# The net spin moment per atom of films with (010) faces and the search for a target value

Among 11 films with (010) faces, one with a net spin moment per atom of 2.02 μB, within 0.07 μB, is sought. Candidates are calculated one at a time with PBEsol in the unnamed code.

From earlier calculations, the mean nearest-neighbour distance of every candidate is already known.

| candidate | crystal structure | film | mean nearest-neighbour distance (Å) |
|---|---|---|---|
| Na2MnCl4(010) | Pbam | 11.8 Å | 2.54 |
| Sr3Fe2O5(010) | Immm | 7.6 Å | 2.05 |
| Fe5CoNi2(010) | Cmm2 | 9.6 Å | 2.40 |
| GdYGe2(010) | Amm2 | 4.3 Å | 2.73 |
| TaCrN2(010) | Cm | 6.2 Å | 1.93 |
| VMnB2(010) | Amm2 | 6.0 Å | 1.94 |
| CrW2MoN4(010) | Cm | 7.1 Å | 2.04 |
| Ba3IrO6(010) | C2/m | 12.0 Å | 2.13 |
| MnCoP(010) | Pnma | 5.1 Å | 2.21 |
| Fe5Ni(010) | Cmmm | 3.9 Å | 2.38 |
| CsCrCl3(010) | C2/m | 14.2 Å | 2.58 |

Earlier results for films with (010) faces link mean nearest-neighbour distance and net spin moment per atom: where the mean nearest-neighbour distance is larger, the net spin moment per atom is mostly larger. This rule guides the search.

1. The first candidate is CrW2MoN4(010), and its net spin moment per atom comes out as 0.09 μB.
2. Since the value is too low, CsCrCl3(010) follows, with its larger mean nearest-neighbour distance of 2.58 Å. The result is 0.80 μB.
3. That lies below the target. Choosing a larger mean nearest-neighbour distance leads to GdYGe2(010), at 2.73 Å, which gives 1.99 μB.

Its result matches the target of 2.02 μB within the tolerance, and the search stops after three runs.